I tried to identify which of 13 crystals that contain magnesium has a volume per atom matching 17.0 Å³ within 0.6 Å³. For this I ran MACE-MPA-0 calculations in MACE 0.3.16, one candidate at a time. I started from the known mean atomic mass of the candidates, listed below.

```
candidate          structure  mean atomic mass (u)
MgTiO3      cubic perovskite                    24
MgZnSi2Sb4               I-4                    79
MgPbSe2               I4/mcm                    97
Mg2ZnS3                 Immm                    35
CaMgHf2P4             P4/mmm                    68
Mg2AgPt               P4/mmm                    88
Mg2HfTiO6                R3m                    37
Mg5In                    R32                    39
Mg2In3As3               P4mm                    77
Mg4Ga2O7            P6_3/mmc                    27
Mg3Zn5SeS7              P3m1                    44
MgCdTe2                P-3m1                    98
Mg3SiTe                 Pmmm                    46
```

Among crystals that contain magnesium, a higher mean atomic mass mostly goes with a larger volume per atom, according to earlier results. This helped me decide which candidate to try.

1. The search started with Mg3SiTe, whose volume per atom turned out to be 27.0 Å³.
2. This was too high, so I chose a crystal with a lower mean atomic mass next: MgTiO3, whose mean atomic mass is 24 u. It gave 11.4 Å³.
3. A straight line through the last two results puts the target at a mean atomic mass of about 32 u. Of the candidates left, Mg2ZnS3 (35 u) comes nearest, and it gave 17.3 Å³.

This crystal is the one I was looking for, so the search ended there.